At which pressure does the lattice parameter a of AgIrW2 (Pmm2) come to 2.7541 Å, within 0.0020 Å? This is found out here by a series of calculations with optB86b-vdW, carried out in VASP 6.6.1. The choice of settings is limited, since a run can be set up only at 0, 3, 6 and 12 GPa.

A value of 2.7710 Å is found in the first run, which is made at 0 GPa. A value that is too high has been obtained. As pressure usually shortens the lattice parameters, the next run is made at 6 GPa. This run yields 2.7527 Å. The result is close enough to the target, 2.7541 Å, and no further runs are needed. In total, two runs were made.